The biaxial strain in the (0001) plane at which Zn2GaIn3O8 (R-3m) attains a prescribed in-plane stress

At which biaxial strain in the (0001) plane does Zn2GaIn3O8 (R-3m) reach an in-plane stress of -3.592 GPa, within 0.600 GPa? This is answered with PET-OMat-S calculations in UPET. Only the settings -2.4, -1.2, +1.2 and +2.4 % are available for calculation.

Run 1 is at +1.2 % and gives 2.927 GPa.

The last result was too high. The relevant physical fact is that more stretching needs more tensile stress. Accordingly, -2.4 % was chosen next. This run gave -6.939 GPa.

The last two runs, joined by a straight line, point to about -1.2 %. The closest available setting, -1.2 %, gives -3.349 GPa.

This is within the tolerance. The search is complete.

The following table gives every run described above, in the order of execution.

| strain (%) | in-plane stress (GPa) |
|---|---|
| 1.2 | 2.927 |
| -2.4 | -6.939 |
| -1.2 | -3.349 |